At which biaxial strain in the (001) plane does the volume per atom of Mg2ZnCdO4 (Pm) come to 12.85 Å³, within 0.02 Å³? Calculations with PBEsol in Quantum ESPRESSO give the answer. Keep in mind that runs exist for -2, -1, 0, +1 and +2 % only.

The search begins with a run at +2 %. The result is 13.08 Å³. At this point the result is too high. It is known that stretching a crystal usually gives it more volume. The search therefore continues with 0 %, and the value becomes 12.85 Å³. This meets the target within the tolerance. In total the search took two runs.